For LiCoO2 (R-3m), we search for the biaxial strain in the (0001) plane that yields a band gap of 1.17 eV within 0.01 eV, running PBE calculations in FLEUR MaX-R8.1. The structures we use had previously been relaxed with a different method, PBEsol. Only the settings -1.5, -0.75, 0, +0.75 and +1.5 % enter the calculations, so the answer must come from among them.

The search starts at 0 %, where the result is 1.12 eV. We need a second point to find the direction, as the result is too low. At +0.75 %, the calculation yields 1.08 eV. Drawing a straight line through the two latest results puts the target near -0.94 %. At -0.75 %, the closest setting on offer, the result is 1.15 eV. The two most recent runs define a straight line that meets the target at about -1.18 %. The run at -1.5 %, the nearest available setting, gives 1.18 eV. The value now falls within the tolerance, which ends the search after four runs.